**Which of the crystals of two elements has the electronic permittivity we are after?**

In this exercise, we search 11 crystals of two elements for one with an electronic permittivity of 2.3, to within 0.2. Each candidate is calculated separately with PBEsol in VASP.

The following table shows the minimum direct gap for all candidates, known from earlier calculations.

```
candidate        minimum direct gap (eV)
As3N5 (Imm2)                        1.51
SnF3 (Fm-3m)                        3.13
RbI (rock salt)                     3.79
MgF2 (P3_121)                       6.58
SiO2 (I-42d)                        5.78
AlN (P6_3/mmc)                      3.34
SiO2 (P2_13)                        5.67
KBr (CsCl type)                     4.24
YF3 (ReO3 type)                     7.76
BeS (NiAs type)                     3.41
GeC5 (P3m1)                         2.48
```

For crystals of two elements, a larger minimum direct gap mostly goes with a lower electronic permittivity, according to earlier results. This helps us decide which candidate to try.

We start with AlN. Its electronic permittivity is 4.7.

The result is above the target. We therefore pick a crystal with a larger minimum direct gap, SiO2 (P2_13) (5.67 eV), and get 2.2.

That is close enough to the target of 2.3, so the search ends with this crystal after two runs.